Selection among lead-doped crystals by change in volume per atom

The aim is to identify, among 8 lead-doped crystals, a crystal whose change in volume per atom is 1.29 % within 0.10 %. Candidates are calculated sequentially with MACE-MPA-0, using MACE. The candidates and their distance to the site's neighbours, known from earlier calculations, are as follows.

```
candidate   crystal structure                                                             defect  mean distance to neighbours (Å)
MnO2                   P4_2nm                                         Pb-doped, cell of 36 atoms                             2.11
AlBN2                    P3m1                                         Pb-doped, cell of 36 atoms                             2.09
ScZnInO4                  R3m                                         Pb-doped, cell of 28 atoms                             2.27
Tl2SnAs2S6                P-3                                         Pb-doped, cell of 33 atoms                             2.74
SnTe                     Immm  Pb-doped, −2% biaxial strain in the (110) plane, cell of 32 atoms                             3.19
GaN               zinc blende                                         Pb-doped, cell of 32 atoms                             2.20
LaAlSi                 I4_1md                                         Pb-doped, cell of 30 atoms                             2.66
YSc2InN4                I-4m2                                         Pb-doped, cell of 32 atoms                             2.44
```

Among lead-doped crystals, a larger distance to the site's neighbours has in earlier results mostly gone with a smaller change in volume per atom, and the choice is made accordingly.

1. Starting with Pb-doped SnTe, the calculated change in volume per atom is 0.35 %.
2. Since the value falls short of the target, the search moves to a smaller distance to the site's neighbours and takes Pb-doped Tl2SnAs2S6 (2.74 Å). Its result is 1.22 %.

This lies within the tolerance, which identifies this crystal as the one sought.